The share of As replaced by P at which HfNi4As2 (P4_2/mnm) reaches a target density

We look for the share of As replaced by P that brings the density of HfNi4As2 (P4_2/mnm) to 10.083 g/cm³ within 0.040 g/cm³, using r2SCAN in VASP 6.6.1. Runs are possible at 0, 25, 50, 75 and 100 %, and at no other setting.

At 50 %, the first calculation yields 9.880 g/cm³. The result lies below the target. To find the direction, we run at 100 %, which yields 9.487 g/cm³.

The last two runs, joined by a straight line, reach the target near 24 %. The run at 25 %, the nearest setting, returns 10.076 g/cm³. We accept this result, since it falls within the tolerance around the target 10.083 g/cm³. The search ends after three runs.

Here are all the runs from the steps above, listed in the order in which they run.

| share replaced (%) | density (g/cm³) |
|---|---|
| 50 | 9.880 |
| 100 | 9.487 |
| 25 | 10.076 |